Reaching a target effective hole mass in RbInS2 (I-42d) by varying the pressure

We want the pressure at which RbInS2 (I-42d) has an effective hole mass of 0.55 mₑ. A deviation of up to 0.01 mₑ is acceptable. The calculations use LDA in SIESTA. Only the settings 0, 1.5, 3 and 4.5 GPa are open to us.

At 0 GPa, the first run yields 0.66 mₑ.

The search starts at the edge of the range of settings. That first value is already too high. So every remaining candidate lies on one side. Next comes 3 GPa. The result is 0.56 mₑ.

This meets the target within the tolerance. The search took two runs.